Using PW91 in FLEUR MaX-R8.1, we search for the share of C replaced by N at which the density of states near the Fermi level of HfC (rock salt) equals 0.25 states/eV per atom, give or take 0.01 states/eV per atom. We take the structures as relaxed with LDA, a separate method from the one behind the tabulated values. Since calculations could be done at 0, 25, 50, 75 and 100 % only, the question must be answered among these values.

The first run, at 0 %, gives 0.14 states/eV per atom. The first run used a setting at the end of the available range, and its result was too low. Only settings on one side therefore remain, and the next to try is 25 %, which gives 0.17 states/eV per atom. Drawing a straight line through the last two results, we expect the target near 92 %. We therefore run at 100 %, the closest available setting, and obtain 0.30 states/eV per atom. Fitting a straight line to the last two runs puts the target at about 71 %. We take 75 %, as close as we can get, and find 0.25 states/eV per atom. This meets the target: at 75 % the result is 0.25 states/eV per atom, after four runs in all.